This entry records a search over share of Hf replaced by Ti for Hf2CN (R-3m). The target is a distance to the site's neighbours of 2.2770 Å, within 0.0040 Å, and each run is a PBEsol calculation in Quantum ESPRESSO. The available runs cover 0, 7.14, 12.5 and 25 % and nothing in between.

Starting at 25 %, I obtain 2.1971 Å. My first run used a setting at one end of the available range, and the value came out too low. That left only the settings on one side. I ran 12.5 % next, and it gave 2.2387 Å.

By a linear estimate from the last two runs, the target lies near 1.0 %. I run the closest available setting, 0 %, and get 2.2786 Å. This lies close enough to the target of 2.2770 Å, and I stopped after three runs.